Search over biaxial strain in the (0001) plane for a target density of TaMo (R-3m)

This search looks for the biaxial strain in the (0001) plane that gives TaMo (R-3m) a density of 13.898 g/cm³, within 0.030 g/cm³. All runs use PET-OMAD-S in UPET. The available settings are 0, +1.5, +3 and +4.5 %. No others can be run.

At 0 %, the first calculation gives 14.064 g/cm³. The value so far is too high. It is known that stretching a crystal usually lowers its density. So the next setting is +3 %. It gives 13.669 g/cm³.

Drawing a straight line through the two latest runs points to about +1.3 %. So the next run is at +1.5 %, which gives 13.887 g/cm³. This is within the tolerance. The search ends here.